For Al5CoNi4 (P4/mmm), the strain along [100] under uniaxial stress is varied until the transverse strain comes to −0.333 %, within 0.040 %. The calculations use PBEsol in VASP. Calculations are limited to -1, -0.5, +0.5 and +1 %.

The first run, at +0.5 %, gives −0.176 %. The current value is too high. Since a crystal that is stretched in one direction usually shrinks across it, the next run uses +1 %, which gives −0.357 %. This matches the target within tolerance. Two runs in total.